Selecting from crystals that contain hafnium by effective electron mass

Calculations with LDA in FLEUR, one candidate at a time, are to find which of 11 crystals that contain hafnium has an effective electron mass of 0.31 mₑ within 0.04 mₑ. The geometries come from an earlier relaxation with PBEsol. The minimum direct gap of each candidate, known from earlier calculations, is listed below.

\begin{tabular}{lr}
\hline
candidate & minimum direct gap (eV) \\
\hline
HfNF (half-Heusler) & 4.05 \\
HfSiC2 (P6\_3mc) & 1.01 \\
Hf3N4 (Fd-3m) & 0.86 \\
SrHfO3 (cubic perovskite) & 3.82 \\
Zr2HfO6 (P-3m1) & 3.62 \\
HfTiSn2O8 (I-42m) & 2.44 \\
HfNiSi (half-Heusler) & 1.06 \\
HfTiO4 (I4\_1md) & 2.50 \\
HfO2 (I4\_1/amd) & 4.54 \\
Hf2SN2 (P6\_3/mmc) & 1.86 \\
La2HfPbO6 (R-3) & 2.56 \\
\hline
\end{tabular}

For crystals that contain hafnium, earlier results show that a larger minimum direct gap mostly goes with a larger effective electron mass, and this guides the choice.

First, SrHfO3 is calculated, giving 0.46 mₑ.

Since the result lies above the target, the next candidate should have a smaller minimum direct gap. The choice is Zr2HfO6 (3.62 eV), giving 0.82 mₑ.

Against expectation from the minimum direct gap, the result for Zr2HfO6 lies further from the target. Further candidates follow. Since the result lies above the target, the next candidate should have a smaller minimum direct gap. The choice is HfTiSn2O8 (2.44 eV), giving 0.48 mₑ.

A straight line through the last two results puts the target at a minimum direct gap of about 1.85 eV. Of the crystals left, Hf2SN2 comes nearest, at 1.86 eV, and gives 0.44 mₑ.

Since the result is too high, HfSiC2 is taken next, with its smaller minimum direct gap of 1.01 eV. It gives 0.30 mₑ.

This is the crystal in question, and no further candidates need be examined.